A target longitudinal speed of sound among crystals that contain nitrogen

Among 9 crystals that contain nitrogen, we look for one with a longitudinal speed of sound of 7.26 km/s, to within 0.08 km/s. Candidates are calculated one after another with PET-OMat-S in UPET.

The candidates, with their known mean atomic mass:

| candidate | mean atomic mass (u) |
|---|---|
| GaCo3N (Pm-3m) | 52.11 |
| Ta2NbN3 (P-6) | 82.80 |
| Zr2Hf3C4N (Cm) | 78.00 |
| Ti3NbN4 (R-3m) | 36.57 |
| ScAl2In3N6 (P31m) | 43.95 |
| Ge2SnN4 (R3m) | 45.71 |
| ZrMoN2 (P312) | 53.80 |
| Ti5C2N3 (C2/m) | 30.54 |
| ScAl3In2N6 (P31m) | 36.63 |

In earlier results for crystals that contain nitrogen, the mean atomic mass and the longitudinal speed of sound mostly move in opposite directions: a higher mean atomic mass, a lower longitudinal speed of sound. This trend guides the search among the candidates. ScAl2In3N6 is calculated first and gives 6.67 km/s. To raise the result, ScAl3In2N6 is taken next, with a lower mean atomic mass of 36.63 u. It gives 7.29 km/s. The tolerance is met, and the search ends with this crystal.